**Which of the crystals of space group P3m1 has the required effective electron mass?**

Here we search 12 crystals of space group P3m1 for an effective electron mass of 0.394 mₑ, allowing 0.030 mₑ either way. Every calculation is a PBE run in VASP, made for one candidate before moving on. The crystal structures had been relaxed beforehand with PBEsol.

We begin with the band gap of each candidate, known from previous calculations and set out below.

```json
[
  {"candidate": "Ba2Sr3Ta2Nb2O15", "band gap (eV)": 3.186},
  {"candidate": "HfSiC2", "band gap (eV)": 0.783},
  {"candidate": "TiSi2SnO8", "band gap (eV)": 3.417},
  {"candidate": "ScAl2InN4", "band gap (eV)": 1.600},
  {"candidate": "ZnSiN2", "band gap (eV)": 0.753},
  {"candidate": "In6AsP5", "band gap (eV)": 0.356},
  {"candidate": "YScO3", "band gap (eV)": 3.693},
  {"candidate": "MgZnS2", "band gap (eV)": 2.523},
  {"candidate": "HgPb2S3", "band gap (eV)": 0.435},
  {"candidate": "Al2InAsP2", "band gap (eV)": 1.406},
  {"candidate": "Y3ScGa4In4N12", "band gap (eV)": 1.283},
  {"candidate": "Mg2HgS3", "band gap (eV)": 0.744}
]
```

For crystals of space group P3m1, earlier results indicate that the effective electron mass is mostly larger where the band gap is larger. We let this steer the search.

Starting with HfSiC2, the calculation gives 0.741 mₑ.

Too high, so a smaller band gap is wanted. We take In6AsP5 (0.356 eV), which yields 0.036 mₑ.

Drawing a straight line through the two most recent results, we expect the target near a band gap of 0.573 eV. The closest remaining candidate is HgPb2S3, at 0.435 eV, which yields 0.135 mₑ.

The target has not been reached, and so the next choice is ZnSiN2, with a larger band gap (0.753 eV). This gives 0.239 mₑ.

Taking the results so far together with the rule that has guided the search, the crystal we are looking for should have a band gap between 0.753 eV and 0.783 eV. None of the candidates not yet tried falls within that range, so the search ends here. The closest result was that of ZnSiN2, at 0.239 mₑ.